The task is to pick out, from 16 crystals that contain phosphorus, a crystal whose formation energy is -0.442 eV/atom within 0.020 eV/atom. Each candidate is calculated in turn with PBE, using the unnamed code. Below, each candidate is listed with its mean atomic mass, which was known beforehand.

| candidate | mean atomic mass (u) |
|---|---|
| Ga4Sb2AsP (Pm) | 78.54 |
| Al2AsP (Cm) | 39.96 |
| BP (R-3m) | 20.89 |
| Mn2PI (Cm) | 66.94 |
| Al4In4SbAs3P4 (R3m) | 64.85 |
| ZnCdP4 (F222) | 50.28 |
| Al3Ga3As4P2 (Cm) | 54.31 |
| GaInSbP (R3m) | 84.32 |
| Al4SbAs2P (Cm) | 51.31 |
| Al2InAsP2 (P3m1) | 50.94 |
| Al7Sb3As3P (P1) | 57.85 |
| AlIn3Sb2P2 (Cm) | 84.61 |
| In2PN (P3m1) | 68.66 |
| Sc5PN4 (R-3m) | 31.18 |
| NbMnP2 (P-3m1) | 52.45 |
| AlGa4P5 (Imm2) | 46.07 |

Earlier results for crystals that contain phosphorus show that those with a higher mean atomic mass mostly have a higher formation energy, so I used that to guide the choice.

The first candidate was Al7Sb3As3P, with a formation energy of -0.350 eV/atom.

Too high, so the search moved to a lower mean atomic mass. The next candidate, Al3Ga3As4P2 with 54.31 u, gave -0.451 eV/atom.

That matches the target of -0.442 eV/atom within the tolerance, so this is the crystal I was looking for. It took two runs to find it.